This exercise finds the biaxial strain in the (0001) plane giving CdH2O2 (P-3m1) a phonon-limited electron mobility at 300 K in the strained plane of 124 cm²/(V s), within 1 cm²/(V s). All runs are PBE+D3(BJ) calculations in Quantum ESPRESSO. Mobilities combine HSE06 bands (VASP) with GGA electron–phonon couplings (Quantum ESPRESSO). Only the settings -1, 0, +1 and +2 % are available for runs.

A first run at 0 % returns 129 cm²/(V s). Too high, but a single point does not tell the direction. The second run, at +1 %, gives 124 cm²/(V s). The value is close enough to the target, so the search ends after two runs.